Among 10 crystals of space group Pm that contain nitrogen, I searched for one whose band gap is 2.1 eV to within 0.1 eV. Each candidate was calculated separately with PBE in SIESTA 5.4.2. I took the structures from an earlier relaxation at the PBEsol level. I list the candidates with their mean atomic mass, which was available before the search.

```json
[
  {"candidate": "YAl2Ga4InN8", "mean atomic mass (u)": 40.5},
  {"candidate": "ScAl2GaN4", "mean atomic mass (u)": 28.1},
  {"candidate": "AlGa3As2N2", "mean atomic mass (u)": 51.8},
  {"candidate": "AlGa2BP3N", "mean atomic mass (u)": 35.5},
  {"candidate": "TiSiGeN4", "mean atomic mass (u)": 29.2},
  {"candidate": "NbZn2BiN4", "mean atomic mass (u)": 61.1},
  {"candidate": "Al2Ga4P3N3", "mean atomic mass (u)": 39.0},
  {"candidate": "Y2Sc4GaInN8", "mean atomic mass (u)": 40.9},
  {"candidate": "Al2GaSbN4", "mean atomic mass (u)": 37.7},
  {"candidate": "ZrSiGeN4", "mean atomic mass (u)": 35.4}
]
```

Earlier results for crystals of space group Pm that contain nitrogen link the two properties: a higher mean atomic mass mostly means a smaller band gap. I pick the candidate accordingly.

My first calculation was for YAl2Ga4InN8. It gave 1.6 eV.

To bring the value up, I picked ZrSiGeN4, with a lower mean atomic mass (35.4 u), and got 2.1 eV.

That matches the target of 2.1 eV within the tolerance, so this is the crystal I was after.